### Which of the films that contain platinum has the wanted surface energy?

The aim is to find, among 10 films that contain platinum, a crystal whose surface energy is 1.21 J/m² within 0.05 J/m². We calculate one candidate after another, using EAM in LAMMPS.

Earlier calculations provide the mean nearest-neighbour distance of every candidate. We collect them in the following table.

```json
[
  {"candidate": "Pd2Pt(0001)", "crystal structure": "P-3m1", "film": "6.7 Å", "mean nearest-neighbour distance (Å)": 2.74},
  {"candidate": "FeNi2Pt(110)", "crystal structure": "Pmmm", "film": "4.1 Å", "mean nearest-neighbour distance (Å)": 2.49},
  {"candidate": "AuPt(110)", "crystal structure": "P4/mmm", "film": "9.9 Å", "mean nearest-neighbour distance (Å)": 2.78},
  {"candidate": "Ni3Pt(110)", "crystal structure": "P4/mmm", "film": "5.6 Å", "mean nearest-neighbour distance (Å)": 2.50},
  {"candidate": "CoNiPdPt(110)", "crystal structure": "P4mm", "film": "5.6 Å", "mean nearest-neighbour distance (Å)": 2.56},
  {"candidate": "Ni4Pt(100)", "crystal structure": "C2/m", "film": "3.6 Å", "mean nearest-neighbour distance (Å)": 2.46},
  {"candidate": "FeCo2Pt(110)", "crystal structure": "Pmmm", "film": "6.3 Å", "mean nearest-neighbour distance (Å)": 2.50},
  {"candidate": "NiPt2(0001)", "crystal structure": "CdI2 type", "film": "6.5 Å", "mean nearest-neighbour distance (Å)": 2.51},
  {"candidate": "Cu2Pt(100)", "crystal structure": "I4/mmm", "film": "6.9 Å", "mean nearest-neighbour distance (Å)": 2.51},
  {"candidate": "Pd3Pt2(001)", "crystal structure": "Immm", "film": "13.9 Å", "mean nearest-neighbour distance (Å)": 2.69}
]
```

For films that contain platinum, earlier results suggest that the surface energy is mostly lower where the mean nearest-neighbour distance is larger. We let this guide the search.

1. Our first choice is Cu2Pt(100). Its surface energy is 2.36 J/m².
2. The value is too high. Pd2Pt(0001) has a larger mean nearest-neighbour distance, namely 2.74 Å, so it comes next, giving 1.23 J/m².

So this is the crystal in question, and no further candidates need to be checked.